Finding the biaxial strain in the (001) plane at which Rb2Se (antifluorite) has a desired mean nearest-neighbour distance

This study addressed the biaxial strain in the (001) plane required for a mean nearest-neighbour distance of 3.493 Å in Rb2Se (antifluorite), within 0.002 Å. The mean nearest-neighbour distance was calculated with r2SCAN using GPAW 26.7.0. Only the settings -0.75, 0, +0.75 and +1.5 % were available for the calculations.

At 0 %, the initial run resulted in 3.478 Å. The next step followed from the fact that stretching a crystal usually moves its atoms apart. Given that the value so far was too low, +0.75 % was evaluated and produced 3.489 Å. Continuing in the same direction beyond the last setting, a run at +1.5 % gave 3.500 Å. The results for +0.75 % and +1.5 %, adjacent among the available settings, enclosed the target of 3.493 Å, but both missed the tolerance. With 3.489 Å, +0.75 % was the closer of the two. A linear estimate between them located the target near +1.02 %.

All runs described above are listed below in the order in which they were carried out.

```
strain (%)	mean nearest-neighbour distance (Å)
0	3.478
0.75	3.489
1.5	3.500
```